## The band gap of crystals of space group I4/mmm that contain oxygen and the closest match to a target

A band gap of 1.241 eV, within 0.080 eV, is the target for a search among 9 crystals of space group I4/mmm that contain oxygen. The calculations use revTPSS in VASP, one candidate after another.

The following table lists the mean nearest-neighbour distance for every candidate, taken from earlier calculations.

| candidate | mean nearest-neighbour distance (Å) |
|---|---|
| Mg3Zn2O5 | 2.109 |
| Sr2PbO4 | 2.209 |
| Sr2SiO4 | 2.037 |
| Rb2Li2Br2O | 2.596 |
| Rb2K2Br2O | 2.919 |
| Sr2SnO4 | 2.157 |
| Sr2ZrO4 | 2.178 |
| Ca2GeO4 | 1.997 |
| Cs2Rb2Br2O | 2.985 |

For crystals of space group I4/mmm that contain oxygen, earlier results link a larger mean nearest-neighbour distance to a smaller band gap in most cases. The choice of the next candidate follows this trend.

The first candidate is Mg3Zn2O5, with a band gap of 2.174 eV.

Since the value lies above the target, Sr2PbO4 is chosen next for its larger mean nearest-neighbour distance of 2.209 Å. It yields 1.409 eV.

Too high, so the search moves to a larger mean nearest-neighbour distance. The choice is Rb2Li2Br2O, with 2.596 Å, which gives 2.224 eV.

Against the rule of thumb, Rb2Li2Br2O moved the result away from the target. The mean nearest-neighbour distance alone does not decide the outcome. To lower the result, a crystal with a larger mean nearest-neighbour distance is taken: Rb2K2Br2O (2.919 Å). Its result is 1.263 eV.

This is the crystal that was looked for, and the search stops here.